The target is a mean nearest-neighbour distance of 2.6166 Å for Ge4Te2SeS (Pm), to within 0.0010 Å. Runs with rev-vdW-DF2 in Quantum ESPRESSO 7.5 at different values of the pressure are used to locate it. We were able to run the calculations at 0, 1.5, 3 and 4.5 GPa, and at no other settings.

We begin at 0 GPa, which yields 2.6266 Å. With the value too high, the choice of the next setting follows from the fact that pressure usually brings the atoms closer together. Accordingly, 3 GPa is tried next, and it yields 2.6085 Å. Based on a linear estimate through the last two runs, the target should lie at about 1.7 GPa. At 1.5 GPa, the nearest available setting, the result is 2.6166 Å. This lies within the tolerance, which completes the search.